# Finding the share of Al replaced by Ga at which Al4SbAs3 (P-43m) reaches a target longitudinal speed of sound

To locate the share of Al replaced by Ga at which Al4SbAs3 (P-43m) attains a longitudinal speed of sound of 5.001 km/s within 0.040 km/s, we performed r2SCAN calculations in VASP at several settings. The setup permits computations at 0, 25, 50, 75 and 100 %, and no further settings are included in the series.

At 25 %, the starting point of the search, the result is 5.420 km/s. Because the value is too high and the direction of the change is not yet known, a second calculation is carried out at 0 %, giving 5.690 km/s. A linear estimate based on the two latest runs puts the target near 64 %. Running at 75 %, the nearest available setting, we obtain 4.993 km/s. This lies within the tolerance around the target of 5.001 km/s, so the search ends here after three runs.

Below, the runs are listed one by one in the order in which they were made.

```
share replaced (%)  longitudinal speed of sound (km/s)
25                                               5.420
0                                                5.690
75                                               4.993
```